Using PBE in Elk 10.4.9, we look for the share of W replaced by Ti at which W (bcc) reaches a density of states near the Fermi level of 0.706 states/eV per atom, allowing a deviation of 0.080 states/eV per atom. The atomic positions and cell shapes had already been relaxed with PBEsol before the present calculations. The calculations can only be run at the following settings: 0, 25, 50, 75 and 100 %.

At 100 %, the starting point, the result is 2.170 states/eV per atom.
Since the first run, made at the end of the range, gave a value that was too high, every setting that could lower it lies on the same side. We take 75 % next and find 1.798 states/eV per atom.
The linear estimate from the last two runs is about 2 %. The nearest available setting is 0 %, and there the value is 0.480 states/eV per atom.
The target thus lies between the results at 0 % and 75 %, so the next run is at 50 %, between the two. It gives 1.429 states/eV per atom.
The target is now enclosed by the runs at 0 % and 50 %. A run at 25 %, in between, gives 0.744 states/eV per atom.
Since this lies within the tolerance, no further runs are needed. In total the search took five runs.